Calculations with MACE-MPA-0 in MACE were used to find, among 14 crystals that contain bismuth, one whose shear modulus is 33.66 GPa, within 1.00 GPa. One candidate was calculated at a time.

Listed below is the formation energy of each candidate, taken from earlier calculations.

```
candidate       structure  formation energy (eV/atom)
KBiO2                R-3m                       −1.47
Zn4Bi3Sb            P-6m2                        0.09
Cr3Co3Bi2           P-6m2                        0.41
NaZr2BiO6           Fm-3m                       −2.50
LaPb2Bi            P4/mmm                       −0.50
Mg4PbBi2P2         P4/mmm                       −0.20
GaAu2BiO4           P-3m1                       −0.94
Ca6SiBiN2           Fm-3m                       −0.84
NiBi2                P31m                       −0.03
GeBiSbTe4             R3m                       −0.04
BiPO5                  Cc                       −1.62
AuPdBi8              C222                       −0.07
Bi4PClO4             C2/m                       −1.02
Al3In3Bi2SbAs3         Cm                       −0.08
```

Among crystals that contain bismuth, earlier results indicate that the shear modulus is mostly lower where the formation energy is higher. This served as a guide in the search.

The search was started with NaZr2BiO6, which gave 62.17 GPa. To bring the result down, GaAu2BiO4 was taken next, as its formation energy of −0.94 eV/atom is higher. It gave 18.72 GPa. A straight line through the last two results puts the target at a formation energy of about −1.48 eV/atom. Of the candidates left, KBiO2 comes nearest (−1.47 eV/atom), and it gave 34.23 GPa. With this value the target of 33.66 GPa is reached within the tolerance, and this crystal was taken as the answer after three runs.